Which of 15 crystals of two elements has a density of 6.0 g/cm³, to within 0.3 g/cm³? The density is calculated for one candidate after another with PBE in the unnamed code. The mean atomic mass is already known for each candidate and is listed below.

```
candidate,structure,mean atomic mass (u)
Mg2Se,F-43m,43
Na3Cl2,P-3m1,28
ReBr2,fluorite,115
RbP2,P4/mmm,49
BP4,P6/mmm,27
NiGe3,P4/mmm,69
Hf2B3,P6/mmm,78
HfC5,P6/mmm,40
W2Ge3,P4/mmm,117
TiGe,Fd-3m,60
ZnGe3,Cu3Au type,71
CsSe2,cubic Laves,97
TiW4,P6_3/mmc,157
Al8N7,Cm,21
Re2C3,Pm-3m,82
```

In earlier results for crystals of two elements, mean atomic mass and density mostly rise together: a higher mean atomic mass goes with a higher density. This guides the choice.

1. Starting with Al8N7, the calculation gives 3.1 g/cm³.
2. Too low. Next is RbP2, whose mean atomic mass of 49 u is higher, with a result of 3.5 g/cm³.
3. Since the result is too low, Hf2B3 is chosen next for its higher mean atomic mass of 78 u, and it gives 7.7 g/cm³.
4. From the last two results, a straight line points to a mean atomic mass of about 66 u. Closest to that is NiGe3, with 69 u, which gives 6.7 g/cm³.
5. Next, TiGe is chosen, since its mean atomic mass of 60 u lies nearest to the 63 u given by a straight line through the last two results. It gives 6.0 g/cm³.

That matches 6.0 g/cm³ closely enough, so the search stops after five runs.